To find the biaxial strain in the (001) plane that gives TlCu2Te2 (I4/mmm) a density of 7.563 g/cm³ (within 0.006 g/cm³), I ran VASP with PBE at several settings. We can only run it at -0.5, 0, +0.5 and +1 %.

First I tried 0 %. The result was 7.644 g/cm³. The value so far is too high. We know that stretching a crystal usually lowers its density. So I tried +1 % next. It gives 7.562 g/cm³. This lies within the tolerance of the target. The search took two runs.